Effect of pressure on the mean nearest-neighbour distance of AlP (zinc blende)

Calculations with PBEsol in ABINIT locate the pressure that brings the mean nearest-neighbour distance of AlP (zinc blende) to 2.350 Å, within 0.002 Å. The computed data cover only the settings 0, 1.5, 3 and 6 GPa.

A first calculation at 6 GPa yields 2.320 Å. With the current value too low, the search moves to 1.5 GPa, because pressure usually brings the atoms closer together. This setting gives 2.355 Å. With the target bracketed by 1.5 GPa and 6 GPa, a run at 3 GPa yields 2.343 Å. No available setting reaches the target of 2.350 Å. The neighbouring settings 1.5 GPa and 3 GPa give results on either side of it, but neither lies within the tolerance. The closest is 1.5 GPa, with 2.355 Å, and a straight line between the two results reaches the target at about 2.1 GPa.